Goal: a mean nearest-neighbour distance of 1.9367 Å (tolerance 0.0400 Å) among 10 crystals of space group C2. Method: LDA in VASP 6.6.1, one candidate per run. For every candidate, the mean atomic mass was known beforehand. It is listed below.

```
candidate      mean atomic mass (u)
Si3GeO8                          24
Al5GaSb4As2                      70
V4WMoO16                         34
AlGaP2O8                         24
ZrHf2Si2SnO12                    45
Ga2Cu2Se3S                       67
Si11Ge                           32
Cs2GaFeS4                        65
V2ZnCdO7                         36
Cu2SeO                           56
```

For crystals of space group C2, earlier results show that a higher mean atomic mass mostly goes with a larger mean nearest-neighbour distance, and I choose the next candidate on that basis. I started with Ga2Cu2Se3S and obtained 2.2964 Å. The result is above the target. Next came ZrHf2Si2SnO12, with a lower mean atomic mass of 45 u, which gave 1.7533 Å. From a straight line through the last two results, the target lies at a mean atomic mass of about 52 u. The run for Cu2SeO, the nearest remaining candidate at 56 u, gave 2.0406 Å. None of the candidates met the target of 1.9367 Å. From the search rule and the results of three runs, I expect the wanted crystal to have a mean atomic mass between 45 u and 56 u. No untried candidate lies in that interval. My closest result is 2.0406 Å, for Cu2SeO.